**Films that contain nitrogen screened for a given ionisation energy**

This search went through 14 films that contain nitrogen to find one with an ionisation energy of 6.331 eV, within 0.100 eV, with the ionisation energy obtained for each candidate in turn from r2SCAN+D3(BJ) calculations in the unnamed plane-wave code. The table below gives the band gap for each candidate, taken from calculations made earlier.

| candidate | crystal structure | film | band gap (eV) |
|---|---|---|---|
| Li5NCl2(11-20) | R-3m | 3.6 Å | 1.410 |
| AlN(11-20) | P6_3/mmc | 8.3 Å | 2.600 |
| MgMoN2(11-20) | P6_3/mmc | 7.2 Å | 0.231 |
| Si3N4(0001) | P6_3/m | 4.4 Å | 1.690 |
| GaAlN2(100) | P-4m2 | 11.0 Å | 2.484 |
| SiGeSnN4(010) | P2_1/m | 7.8 Å | 0.480 |
| ZnCN2(110) | I-42d | 15.5 Å | 3.417 |
| GaN(110) | – | 10 Å, Ga at the surface | 1.968 |
| Si6As2N4O3(010) | – | 8 Å, As at the surface | 1.308 |
| In5AsP3N(010) | Imm2 | 4.1 Å | 0.733 |
| YGaIn2N4(010) | Cm | 3.6 Å | 1.770 |
| Si6P2N4O3(010) | – | 8 Å, P at the surface | 1.940 |
| Al2InAsN2(11-20) | P3m1 | 7.0 Å | 0.372 |
| H4NF(10-10) | P6_3mc | 11.3 Å | 6.403 |

For films that contain nitrogen, earlier results had shown that the band gap and the ionisation energy mostly rose together, with a larger band gap giving a higher ionisation energy. We relied on this when choosing. We started with H4NF(10-10), which gave 7.097 eV. With the result too high, we chose ZnCN2(110), whose band gap of 3.417 eV was smaller. Its calculation gave 6.279 eV. With this result close enough to 6.331 eV, the search among the crystals was complete.